## Search among films that contain sulfur for a chosen ionisation energy

This section describes a search among 9 films that contain sulfur for an ionisation energy of 5.581 eV, within a tolerance of 0.090 eV. Each candidate was calculated in turn with LDA as implemented in VASP. All structures were taken from an earlier relaxation with r2SCAN.

Below, the candidates are listed together with their band gap from earlier calculations.

```
candidate,crystal structure,film,band gap (eV)
ZrS2(100),Pca2_1,12.8 Å,1.14
Lu2S3(0001),R-3c,9.0 Å,2.34
ZnS(110),zinc blende,11.6 Å,2.21
Na4ZnCdS4(001),I222,21.8 Å,1.94
Ba2MgSO6(110),Fm-3m,11.0 Å,1.16
Zn4TeSe2S(100),I-42m,14.2 Å,0.68
ZnCu2GeSe2S2(010),Pmn2_1,13.2 Å,0.58
CdS(10-10),wurtzite,3.6 Å,1.87
CaSO4(100),Cmcm,7.0 Å,5.64
```

Earlier results for films that contain sulfur show that those with a larger band gap mostly have a higher ionisation energy. We use this to guide the choice of candidates. A first calculation for Zn4TeSe2S(100) gives 4.970 eV. This is too low, so the next candidate should have a larger band gap. We chose CdS(10-10), with a band gap of 1.87 eV, which gives 6.029 eV. From the last two results, a straight line suggests a band gap of about 1.37 eV. The nearest candidate still available is Ba2MgSO6(110), with 1.16 eV, and its result is 5.258 eV. We ended the search at this point. Both the values obtained so far and the rule used to pick candidates indicate that the wanted crystal should have a band gap between 1.16 eV and 1.87 eV. No candidate left untried lies in this window. The nearest value came from Ba2MgSO6(110) (5.258 eV).